The task is to find, among 10 crystals of space group R3, a crystal whose band gap is 1.188 eV to within 0.100 eV. The band gap is computed with PBE in CP2K 2026.2, one crystal after another.

The table below lists the mean nearest-neighbour distance for each candidate, taken from earlier calculations.

\begin{tabular}{lr}
\hline
candidate & mean nearest-neighbour distance (Å) \\
\hline
AlInO3 & 1.97 \\
Ir4Si3Ge & 2.49 \\
ZrTiZn2O6 & 1.98 \\
Li2NbPO6 & 1.83 \\
Ru4Si3Ge & 2.42 \\
Sn3PO4F3 & 1.88 \\
Si7C & 2.09 \\
Al2GeSnO6 & 1.96 \\
ScFe2BiO6 & 2.02 \\
TiAl2BiO6 & 1.97 \\
\hline
\end{tabular}

For crystals of space group R3, earlier results suggest a simple rule: a larger mean nearest-neighbour distance usually means a smaller band gap. We let this rule steer the search.

The first candidate is Ru4Si3Ge, and its band gap comes out as 0.185 eV.

With the value too low, the next choice is Si7C, which has a smaller mean nearest-neighbour distance of 2.09 Å and gives 0.000 eV.

This is a step in the wrong direction: Si7C moved away from the target even though the mean nearest-neighbour distance suggested otherwise. We carry on. With the value too low, the next choice is Sn3PO4F3, which has a smaller mean nearest-neighbour distance of 1.88 Å and gives 3.889 eV.

Drawing a straight line through the last two results, we expect the target at a mean nearest-neighbour distance of roughly 2.03 Å. We take ScFe2BiO6 (2.02 Å) and obtain 1.156 eV.

So this is the crystal we were looking for.